Choosing the pressure that gives NaBr2F (P4/mmm) its target volume per atom

We seek the pressure at which NaBr2F (P4/mmm) has a volume per atom of 20.996 Å³ (tolerance 0.050 Å³). The volume per atom is calculated with LDA, using SIESTA. The runs are restricted to 0, 0.5, 1 and 1.5 GPa, and no other settings are available.

Run 1 at 0 GPa: 21.721 Å³.

At present the value is too high. It is known that pressure lowers the volume per atom, so the search moves to 1 GPa. This gives 21.009 Å³.

The result agrees with the target of 20.996 Å³ within the tolerance, so no further runs are needed.